A survey of crystals of three elements in search of a wanted effective hole mass

The question here is which of 13 crystals of three elements has an effective hole mass of 0.55 mₑ, within 0.09 mₑ. The effective hole mass is calculated with PBEsol in FLEUR, one candidate at a time. These calculations start from structures previously relaxed with PBE.

Earlier calculations provide the band gap of each candidate, and we list these values here.

```
candidate              band gap (eV)
MgZnO2 (R-3m)                   2.34
Tl3I2Br (P-6m2)                 1.90
Cs3Tl2Cl5 (P4/mmm)              3.43
HfPtGe (half-Heusler)           1.06
BaLiBi (P-62m)                  0.49
ZnCdTe2 (R3m)                   0.53
Sc3GaN4 (R-3m)                  0.47
Al3InAs4 (P-43m)                1.07
ScInN2 (P-3m1)                  0.65
LaTaO4 (P-4m2)                  2.04
LuAgO2 (R-3m)                   0.63
Ba4PbO5 (I4/mmm)                1.17
Al2SbAs (P-4m2)                 0.60
```

The choice is guided by a trend seen in earlier results for crystals of three elements: a larger band gap mostly comes with a larger effective hole mass. A first calculation for MgZnO2 yields an effective hole mass of 1.08 mₑ. The value lies above the target, so the next candidate should have a smaller band gap. We choose LaTaO4 (2.04 eV) and obtain 6.25 mₑ. Against expectation, LaTaO4 moved away from the target, a reminder that the band gap is only a rough guide. Since the result is too high, we move to Sc3GaN4, whose band gap of 0.47 eV is smaller. Its result is 0.59 mₑ. This is the crystal we wanted, and the search ended after three runs.